The task is to find the biaxial strain in the (001) plane at which BaFeO3 (cubic perovskite) has a mean nearest-neighbour distance of 2.1484 Å, within 0.0007 Å. The calculations are carried out with PBE in SIESTA. Calculations can only be run at the following settings: -1, -0.5, 0, +0.5 and +1 %.

Starting at 0 %, we obtain 2.1440 Å. Our value is too low. It is known that stretching a crystal usually moves its atoms apart, so the search continues with +1 %. This gives 2.1483 Å. The target of 2.1484 Å is met within the tolerance, and the search ends here.